## Setting the biaxial strain in the (001) plane to obtain a target minimum direct gap for GaInP2 (P-4m2)

Our question concerns GaInP2 (P-4m2): what biaxial strain in the (001) plane brings its minimum direct gap to 0.85 eV, give or take 0.01 eV? To find out, we run LDA (VWN) calculations in FLEUR. Before these calculations, all structures were relaxed with a different method, PBEsol. You are limited to the settings -1.5, 0, +1.5 and +3 %, and no runs can be made at values in between.

Our first run is at 0 %, and it comes out at 0.79 eV.

That is below the target, but one point is not enough to know in which direction to move. A second run at +1.5 % gives 0.73 eV.

If we draw a straight line through the two most recent results, it meets the target near -1.5 %. We therefore run at -1.5 %, the closest setting we can use, and get 0.85 eV.

This meets the target of 0.85 eV within the tolerance, and the search is complete.

Here are all the runs from this section, listed in the order they were carried out.

```
strain (%),minimum direct gap (eV)
0,0.79
1.5,0.73
-1.5,0.85
```